This search looks for the biaxial strain in the (010) plane giving Co5Cu (P2/m) a volume per atom of 10.59 Å³, with a tolerance of 0.04 Å³. Each run is a PET-OMat-S calculation in UPET 0.3.1. For reference, the available settings are -3, -1.5, 0, +1.5 and +3 %, and no others.

First run at +1.5 %: 11.23 Å³. −1.5 % was chosen next because stretching a crystal usually gives it more volume and the last value was too high. It comes out at 10.80 Å³. The last two runs, joined by a straight line, point to roughly −3.0 %. Running at −3 %, the nearest available, gives 10.60 Å³. That is near enough to 10.59 Å³. Search finished after three runs.